The question is at which share of Ge replaced by In the lattice parameter c of GeO2 (rutile) reaches 2.9293 Å, within 0.0060 Å. This can be answered with calculations using PET-OMat-S+D3(BJ) in UPET 0.3.1. Runs can be set up at 0, 6.25, 12.5 and 25 %, but not at any setting other than these.

The first calculation is at 25 % and yields 3.0235 Å. The first run used a setting at one end of the range, and its value came out too high. That leaves only the settings on one side, so the next run uses 12.5 %. It gives 2.9537 Å. A straight line through the last two runs reaches the target at about 8.1 %. The nearest available setting is 6.25 %, which gives 2.9325 Å. This result is close enough to 2.9293 Å, and the search ends after three runs.